## Crystals that contain zirconium: screening for a given elastic constant C13

The question is which of 15 crystals that contain zirconium has an elastic constant C13 of 48 GPa, within 7 GPa. I calculated candidates one at a time using MACE-MPA-0 in MACE 0.3.16. From earlier calculations I have the mean nearest-neighbour distance for every candidate:

| candidate | mean nearest-neighbour distance (Å) |
|---|---|
| Zr5Bi3P (P6_3/mcm) | 2.86 |
| Zr3C (R-3c) | 2.30 |
| Zr2Nb4C3N3 (P3m1) | 2.24 |
| ZrMoN2 (R-3m) | 2.24 |
| BaZrS3 (P6_3/mmc) | 2.75 |
| ZrTaNb2N4 (P3m1) | 2.22 |
| ZrC (wurtzite) | 2.22 |
| BaZrS3 (P3m1) | 2.69 |
| ZrHfVN3 (P-3m1) | 2.19 |
| Zr2HfNbN4 (P-6m2) | 2.25 |
| ZrNb2GeO8 (I-42m) | 1.95 |
| Zr3HfO8 (R-3m) | 2.21 |
| CaZrSeO2 (P4/mmm) | 2.39 |
| La4Zr2SiO12 (R-3) | 2.05 |
| ZrSnC2 (P-4m2) | 2.19 |

In earlier results for crystals that contain zirconium, the elastic constant C13 is mostly lower when the mean nearest-neighbour distance is larger. This trend guides the choice.

The first candidate is BaZrS3 (P6_3/mmc), and its elastic constant C13 comes out as 19 GPa. To bring the value up I chose BaZrS3 (P3m1), with a smaller mean nearest-neighbour distance (2.69 Å). It gives 46 GPa. That matches the target of 48 GPa within the tolerance, so this crystal is the one, found after two runs.